Which strain along the line at right angles to a shortest lattice vector under uniaxial stress gives WMoS4 (single layer) an electron affinity of 3.908 eV, to a tolerance of 0.010 eV? Runs with HSE03 in VASP settle the question. Before these calculations, the structures were relaxed with PBEsol. Calculations are available at the following settings only: 0, +1, +2 and +3 %.

At +3 %, the starting point, the result is 4.111 eV.
At the extreme setting used first, the value was too high. This leaves only the settings on one side to be tried. The run at +2 % gives 4.042 eV.
Linear estimation from the last two runs suggests +0.1 %. Taking the nearest available setting, 0 %, one obtains 3.908 eV.
This falls within the tolerance of the target, so the search ends.